Search over share of Ga replaced by Al for a specified band gap of GaAs (zinc blende)

We require the share of Ga replaced by Al that brings the band gap of GaAs (zinc blende) to 1.49 eV (tolerance 0.04 eV). Runs were made with VASP 6.6.1 at the HSE03 level. All structures were first relaxed at the r2SCAN level. The settings that can be calculated are 0, 25, 50, 75 and 100 %. Values in between cannot be run.

The first run, at 75 %, gives 1.74 eV. That is too high. To establish the direction, a second run at 100 % was made, giving 1.94 eV. The last two runs, joined by a straight line, point to about 44 %. The run at 50 %, the nearest available, gives 1.69 eV.

A straight line through the last two runs suggests 10 %. The nearest setting that can be used is 0 %, giving 1.21 eV. Drawing a straight line through the two most recent results puts the target near 29 %. At 25 %, the closest available setting, the result is 1.52 eV. This is within tolerance of the target, so the search ends after five runs.